**Which of the crystals with the wurtzite structure came closest to the wanted minimum direct gap**

In this example we had 12 crystals with the wurtzite structure and wanted to find one with a minimum direct gap of 3.57 eV, within 0.20 eV. We calculated the minimum direct gap with G0W0@PBE in ABINIT, one candidate at a time. As a first step, done beforehand, the crystal structures had been relaxed with PBE. Before starting, we collected the known mean atomic mass of each candidate in a table.

```
candidate,mean atomic mass (u)
CdS,72
ZnS,49
InP,73
AlAs,51
MgO,20
GaP,50
ZnTe,96
LiBr,43
SiC,20
CdSe,96
LiI,67
SnC,65
```

Among crystals with the wurtzite structure, a higher mean atomic mass had mostly gone together with a smaller minimum direct gap in earlier results. This pattern helped us decide which candidate to try. The search started with InP. The calculation gave 1.07 eV. The last value was too low, so we looked for a lower mean atomic mass. With 43 u, LiBr fit, and it gave 7.27 eV. Using a linear estimate from the last two results, we expected the target at a mean atomic mass of about 61 u. Among the remaining candidates, SnC was nearest, at 65 u. It gave 1.25 eV. A straight line through the last two results gave about 57 u for the mean atomic mass we needed. The closest candidate still available was AlAs, at 51 u, and it gave 2.34 eV. Since the value was too low, the next candidate needed a lower mean atomic mass. We took ZnS (49 u), which gave 3.17 eV. At this point the search stopped without a match. Based on the results so far and the rule that guided the search, the crystal we wanted should have had a mean atomic mass between 43 u and 49 u, but none of the untried candidates fell in that range. The closest result came from ZnS, with 3.17 eV.